Problem: at which strain along [11-20] under uniaxial stress does the volume per atom of GaBP2 (R3m) reach 15.763 Å³, within 0.020 Å³? Calculations with PBEsol in Quantum ESPRESSO answer this. The set of settings for which results can be obtained is limited to 0, +1.5, +3 and +4.5 %.

At 0 %, the first run yields 15.615 Å³.

With the value too low, the next setting is chosen on the side indicated by physics: stretching a crystal usually gives it more volume. This gives +1.5 %, with the result 15.762 Å³.

The result lies within the tolerance, and the search stops here, after two runs.